**Matching a wanted Fermi velocity within crystals of space group R3m that contain carbon**

Among 9 crystals of space group R3m that contain carbon, find one with a Fermi velocity of 3.109 ×10⁵ m/s (tolerance 0.200 ×10⁵ m/s). Calculations: r2SCAN in GPAW, one candidate per run. Geometries come from an earlier relaxation with PBEsol. Candidates and their known mean atomic mass:

```
candidate,mean atomic mass (u)
HfCrSiC,68
HfTaCN,96
WSiC2,59
WMoC,97
VMoC,53
MoSiC2,37
TaSiC2,58
TaNbCN,75
TiCrSiC,35
```

Going by past results for crystals of space group R3m that contain carbon, those with a higher mean atomic mass mostly show a higher Fermi velocity, and the candidate is chosen accordingly.

Starting with VMoC: 3.688 ×10⁵ m/s. Since the value is too high, the next candidate is MoSiC2, whose mean atomic mass is lower (37 u). Result: 3.167 ×10⁵ m/s. It matches 3.109 ×10⁵ m/s, which ends the search after two runs.